The search varies the strain along [111] under uniaxial stress until the density of SiC (rock salt) matches 3.844 g/cm³ within 0.007 g/cm³, using PET-OMat-S in UPET 0.3.1. Only the settings 0, +1.2, +2.4 and +3.6 % are available for this search.

The initial setting is +1.2 %, and the result is 3.936 g/cm³. The value so far is too high. Since stretching a crystal usually lowers its density, the search moves to +2.4 %, which gives 3.891 g/cm³.

A linear estimate from the last two runs puts the target near +3.7 %. The run at +3.6 %, the closest setting available, gives 3.845 g/cm³. This meets the target of 3.844 g/cm³ within the tolerance, so no further run follows.